I wanted the pressure at which CaSbCN (R3m) has a lattice parameter a of 4.1880 Å, to within 0.0050 Å. To find it, I ran PBEsol in the unnamed plane-wave code. The only settings available for runs are 0, 0.5, 1 and 1.5 GPa.

At 0 GPa the result is 4.2268 Å. The result so far is too high. Since pressure usually shortens the lattice parameters, I moved to 0.5 GPa, which gives 4.1887 Å. This lies within the tolerance, which ends the search after two runs.